Our target is a maximum zone-centre phonon frequency without LO shift of 402 cm⁻¹, with a tolerance of 20 cm⁻¹, somewhere among 10 crystals that contain potassium. We calculate the candidates one by one with MACE-MPA-0 in MACE.

We start from the bulk modulus of the candidates, taken from earlier calculations and collected in the table below.

```
candidate         bulk modulus (GPa)
KAl9Co2 (P6/mmm)                71.3
K2Ca2AsP (P4mm)                 23.4
KBa2BrO6 (Fm-3m)                72.2
K2ZrRuO6 (Fm-3m)               141.7
KScPBr (R3m)                    36.8
K2TaBiO6 (Fm-3m)               120.8
KHf2TiO6 (Fm-3m)               159.8
KYHf2O6 (P4/mmm)               166.8
KLaHf2O6 (Pmm2)                144.4
KHf2BiO6 (Amm2)                134.6
```

Earlier results for crystals that contain potassium show that those with a higher bulk modulus mostly have a higher maximum zone-centre phonon frequency without LO shift. This guides which candidate to try next.

We start with K2ZrRuO6, which gives 775 cm⁻¹. The target lies below this result, so the search continues with KAl9Co2, which has a lower bulk modulus of 71.3 GPa. It yields 399 cm⁻¹. This crystal therefore meets the target of 402 cm⁻¹, and the search is complete after two runs.